At which thickness of a film with (111) faces does the mean nearest-neighbour distance of Ta (bcc) come to 2.5683 Å, within 0.0090 Å? We answer this with PBE runs in Quantum ESPRESSO 7.5. The only settings we can calculate are 3.8, 6.7, 9.6 and 12.5 Å.

We start at 9.6 Å and get 2.7271 Å. Above target, direction unknown. Second run at 6.7 Å: 2.7016 Å. Right direction, too short a step. The next run at 3.8 Å gives 2.5657 Å. This meets the target of 2.5683 Å, so no further runs are needed.